At what strain along [001] under uniaxial stress does the band gap of GeSn2N4 (P2_1/m) reach 0.289 eV, to within 0.005 eV? This question is addressed here by calculations with AM05 in SIESTA 5.4.2. The set of settings at which calculations were possible is limited to -2, -1, 0, +1 and +2 %.

At +2 %, the initial run yields 0.255 eV. A value that is too low at an extreme setting leaves only one direction open. Accordingly, 0 % was examined next, and it gave 0.313 eV. A linear estimate from the last two runs places the target near +0.8 %. The closest setting that can be used is +1 %, and there the value is 0.289 eV. With this result inside the tolerance, the search is complete after three runs.